Which biaxial strain in its plane gives InGeBiTe4 (single layer) a band gap of 0.445 eV, within 0.004 eV? Calculations with PBE in VASP 6.6.1 will tell us. The runs available to us cover -1, 0, +0.5 and +1 %, and nothing in between.

Starting with -1 %, the result is 0.401 eV. Because the first run used an extreme setting and undershot, every remaining candidate lies on the same side. Next up is 0 %, and it comes out at 0.447 eV. That is within the tolerance, so we stop. If we interpolate between the runs, we'd hit exactly 0.445 eV at roughly -0.043 %.